## Mg5ZnTe6 (P-31m) and strain along [0001] under uniaxial stress: a step-by-step search for a wanted uniaxial stress

This search asks which strain along [0001] under uniaxial stress gives Mg5ZnTe6 (P-31m) a uniaxial stress of 1.48 GPa, with a tolerance of 0.20 GPa. The answer comes from a series of calculations with PBEsol in VASP 6.6.1. Only -2, -1, +1 and +2 % are available as settings for the runs, and any answer must be chosen from among them.

At +1 %, the starting point of the search, the result is 0.81 GPa. With a value that is too low, we can use what physics tells us to pick the next setting. In this case more stretching needs more tensile stress, which points toward +2 %, and that setting gives 1.39 GPa. That result is close enough to the target, 1.48 GPa, and the search ends after two runs.